Finding a crystal with a wanted formation energy among crystals that contain aluminium

I searched 13 crystals that contain aluminium for a formation energy of −0.77 eV/atom, allowing 0.03 eV/atom. The calculations were made with PET-OMat-S in UPET, one candidate after another.

The table below lists the mean nearest-neighbour distance of each candidate, as known from earlier calculations.

| candidate | structure | mean nearest-neighbour distance (Å) |
|---|---|---|
| AlGa2InSb4 | Pm | 2.71 |
| AlGaIn2As3P | Pm | 2.48 |
| Ga3AlN4 | P-43m | 1.93 |
| AlNiCu2 | P4/mmm | 2.52 |
| Al2AgAu | P-1 | 2.64 |
| AlCoAg2 | Heusler | 2.70 |
| Al3CoNiIr | P3m1 | 2.51 |
| Al3InCu2Au2Te8 | C2 | 2.65 |
| AlIn7Sb2As6 | Pm | 2.65 |
| AlGaIn2SbAs3 | Pmm2 | 2.58 |
| Al2CuAg2 | R3m | 2.67 |
| Al3Ni4Ge | Im-3m | 2.51 |
| Al2In2AsN5 | R3m | 1.99 |

Among crystals that contain aluminium, a larger mean nearest-neighbour distance has mostly gone together with a higher formation energy in earlier results, and this guided the search. The first calculation, for AlGa2InSb4, gave −0.12 eV/atom. That is too high, so I took a crystal with a smaller mean nearest-neighbour distance next: Al2In2AsN5, with a mean nearest-neighbour distance of 1.99 Å. It gave −0.24 eV/atom. Since this exceeds the target, I turned to a crystal with a smaller mean nearest-neighbour distance, namely Ga3AlN4 (1.93 Å), and obtained −0.75 eV/atom. This is the crystal sought. The search took three runs in total.